**The density of LaN (rock salt) as a function of pressure**

The task is to find the pressure at which LaN (rock salt) has a density of 7.156 g/cm³, to within 0.020 g/cm³. Calculations with PBEsol, run in Quantum ESPRESSO, are used for this. Calculations are available only at the following settings: 0, 3, 6 and 9 GPa.

At 9 GPa, the starting point, the result is 7.458 g/cm³. Result so far: too high. Physical basis for the next step: pressure raises the density. Next setting: 6 GPa, giving 7.309 g/cm³. A straight line through the last two points puts the target near 2.9 GPa. We run at 3 GPa, the nearest available setting, and obtain 7.160 g/cm³. The target is reached within the tolerance after three runs, and the search ends here.